Using GLLB-SC in GPAW, we calculate the band gap of 10 crystals that contain fluorine one by one until one reaches 6.67 eV within 0.30 eV. Before these calculations, we relax the crystal structures with r2SCAN+D3(BJ).

The known mean atomic mass of all candidates appears in the table below.

| candidate | structure | mean atomic mass (u) |
|---|---|---|
| SnBr2F2 | Cmmm | 63 |
| ZrF4 | Ccce | 33 |
| SnF4 | I4/mmm | 39 |
| SnH4N2F2 | C2/m | 21 |
| PF5 | P6_3/mmc | 21 |
| MgAu2F12 | P-4m2 | 43 |
| ScH4NF4 | I4/mcm | 14 |
| HgF | I4/mmm | 110 |
| C5F4 | P2_1/c | 15 |
| AsF5 | P6_3/mmc | 28 |

The choice follows a trend in earlier results for crystals that contain fluorine: a higher mean atomic mass usually comes with a smaller band gap.

1. The first candidate is HgF, and its band gap comes out as 1.84 eV.
2. The result falls short of the target. We therefore pick SnBr2F2, whose mean atomic mass is lower at 63 u, and obtain 3.16 eV.
3. The value falls short, so we move to ZrF4, with a lower mean atomic mass of 33 u. It returns 10.11 eV.
4. A linear estimate from the last two results suggests a mean atomic mass of about 48 u. Among those left, MgAu2F12 is closest with 43 u. Its result is 2.86 eV.
5. A linear estimate from the last two results suggests a mean atomic mass of about 38 u. Among those left, SnF4 is nearest, at 39 u. Its result is 6.86 eV.

This crystal is the one the search looks for, so it ends here.